Which of 11 crystals that contain phosphorus has a bulk modulus of 188.85 GPa, within 6.00 GPa? We answer this one candidate at a time. Each calculation uses PET-OMat-S in UPET. The table gives the volume per atom for each candidate. These values come from earlier calculations.

| candidate | volume per atom (Å³) |
|---|---|
| Al4As3P (R3m) | 22.847 |
| Hf2PN (R-3m) | 14.685 |
| Ag3PbP7 (P2_1/m) | 22.001 |
| Ga5InSbAs2P3 (Pm) | 24.169 |
| Cr2W2PN3 (P3m1) | 10.259 |
| Ni2BiAsP2 (P2_1) | 16.633 |
| K2PbP3 (R-3m) | 24.479 |
| In2SbP (C222) | 24.732 |
| Al5In3Sb4P2N2 (Cm) | 23.307 |
| In4As2PN (P1) | 24.913 |
| Ga2SbAsP2 (Imm2) | 23.697 |

Earlier results for crystals that contain phosphorus show a pattern. Those with a larger volume per atom mostly have a lower bulk modulus. This guides the choice.

First candidate: In4As2PN, with a bulk modulus of 59.08 GPa.

The value falls short of the target. We pick a smaller volume per atom. Hf2PN has 14.685 Å³ and yields 185.29 GPa.

This crystal is the one we were looking for. The search ends.